Memo: minimum direct gap requirement and candidate selection among crystals of space group P3m1

Target: a minimum direct gap of 0.97 eV, within 0.07 eV, among 10 crystals of space group P3m1. Each candidate is calculated in turn with G0W0@LDA in ABINIT 10.8.3. Relaxation of the crystal structures had been carried out with PBE beforehand. The mean atomic mass of every candidate is already known and is listed below.

| candidate | mean atomic mass (u) |
|---|---|
| Al2AsP | 39.96 |
| LiCuCl2 | 35.35 |
| Al3AsP2 | 36.30 |
| Ga2InP3 | 57.86 |
| Ga2CS | 45.88 |
| ZnCdTe2 | 108.25 |
| Mg2PBr | 39.87 |
| Al3SbAs2 | 58.76 |
| Cd3Se2S | 87.87 |
| ScCuS2 | 43.16 |

Earlier results for crystals of space group P3m1 show that those with a higher mean atomic mass mostly have a smaller minimum direct gap. This guides the choice of candidates. Starting with ScCuS2 gives a minimum direct gap of 2.55 eV. Next, Cd3Se2S, picked for its higher mean atomic mass of 87.87 u because the last value was too high. It returns 1.00 eV. Target of 0.97 eV met. This crystal is the one the search was after.